There are 13 sheets that contain molybdenum to choose from. We want one whose minimum direct gap is 0.263 eV, to within 0.060 eV. The minimum direct gap is calculated for each candidate in turn, with VASP at the PBEsol level.

We already have mean nearest-neighbour distances for all candidates from earlier calculations. They are listed below.

```
candidate  mean nearest-neighbour distance (Å)
WMoO4                                    2.025
Mo3Se2S4                                 2.417
W3MoS8                                   2.397
W3MoO8                                   2.032
PtMoTeSe3                                2.499
W3MoSeS7                                 2.405
Mo2TeSe2S                                2.484
W2MoO6                                   2.029
CrMoO6                                   1.700
Ta2MoS6                                  2.424
W2MoSe3S3                                2.434
CdMoSeO6                                 1.810
Cu2MoS4                                  2.244
```

We pick candidates using earlier results for sheets that contain molybdenum. In that group, a larger mean nearest-neighbour distance mostly means a smaller minimum direct gap.

The first candidate is W2MoO6. Its minimum direct gap comes out as 1.733 eV. Since the value is too high, we look for a larger mean nearest-neighbour distance. PtMoTeSe3 has 2.499 Å. It gives 0.286 eV. This crystal meets the target of 0.263 eV within the tolerance. We stop here, after two runs.